**Finding the share of As replaced by P that gives GaInSbAs (Pm) a wanted density**

Question: what share of As replaced by P gives GaInSbAs (Pm) a density of 5.102 g/cm³, within 0.020 g/cm³? Runs at several settings with SevenNet-0 in SevenNet 0.13.0 answer it. Possible runs are restricted to the settings 0, 33.3, 66.7 and 100 %.

The first run, at 33.3 %, gives 5.201 g/cm³. This is too high, and one run does not show which way to go, so a second run is made at 100 %. It gives 4.993 g/cm³. A linear estimate through the two latest runs points to about 65 %. Taking the nearest setting, 66.7 %, we obtain 5.103 g/cm³. That is close enough to the target 5.102 g/cm³, and the search ends after three runs.

All runs from this search are collected below in the order they were carried out.

| share replaced (%) | density (g/cm³) |
|---|---|
| 33.3 | 5.201 |
| 100 | 4.993 |
| 66.7 | 5.103 |